Which of the 12 crystals of four elements has a maximum zone-centre phonon frequency without LO shift within 20.00 cm⁻¹ of 182.12 cm⁻¹? I calculated the candidates in turn with PBEsol, using the unnamed code. Listed here is the mean nearest-neighbour distance of each candidate, as obtained in earlier calculations.

\begin{tabular}{lrr}
\hline
candidate & structure & mean nearest-neighbour distance (Å) \\
\hline
La2NiSiO6 & P4/mmm & 1.9679 \\
Pb3BPO3 & P6\_3/mmc & 2.0328 \\
TiTaNbAl5 & P4/mmm & 2.7795 \\
CaZr2PbO6 & I-42m & 2.1745 \\
Zr2TiNbN4 & P4/mmm & 2.2181 \\
Ba2SnPbO6 & I4/m & 2.2139 \\
HfVSiC & P4/mmm & 2.3000 \\
VCo2WSi2 & Pmc2\_1 & 2.3186 \\
AgPdSnSb & P3m1 & 2.7350 \\
NaLiAl2O4 & C2/m & 1.9877 \\
AuPdSnSb & P3m1 & 2.7524 \\
ZrMnIrGe & F-43m & 2.6652 \\
\hline
\end{tabular}

The choice of the next candidate is guided by earlier results for crystals of four elements, in which a larger mean nearest-neighbour distance mostly coincided with a lower maximum zone-centre phonon frequency without LO shift.

Starting with La2NiSiO6, the result is 797.66 cm⁻¹. The value is too high. Moving to a larger mean nearest-neighbour distance, the next candidate was AgPdSnSb, with 2.7350 Å, and it gave 193.75 cm⁻¹. With this result, the crystal sought has been found, after two runs.